Question: which of 11 crystals of space group Pmm2 that contain phosphorus has a transverse speed of sound of 2.79 km/s, within 0.06 km/s? Transverse speed of sound was calculated one candidate at a time with PET-OMAD-S in UPET.

The mean atomic mass of each candidate is already known:

```
candidate   mean atomic mass (u)
AlTlAsP                     84.3
AlInSbP                     73.6
B4SbAs2P                    43.2
AlGaSbP                     62.4
Ga4SbAs2P                   72.7
In4SbAs2P                   95.2
In4Sb3P                    106.9
Al6Sb3AsP2                  55.3
In3BAs2P2                   70.9
Ta2NbMoP4                   84.3
Al4SbAs2P                   51.3
```

For crystals of space group Pmm2 that contain phosphorus, previous results show a trend: higher mean atomic mass, mostly lower transverse speed of sound. The choice of candidates follows it.

1. The calculated transverse speed of sound of AlInSbP, the first candidate, is 2.38 km/s.
2. Too low. Moving to a lower mean atomic mass, I ran Al6Sb3AsP2 (mean atomic mass 55.3 u) and got 2.94 km/s.
3. Fitting a line through the last two results gives a mean atomic mass of roughly 60.2 u. Of the remaining crystals, AlGaSbP comes closest with 62.4 u, and gives 2.81 km/s.

This crystal meets the target within the tolerance. Total: three runs.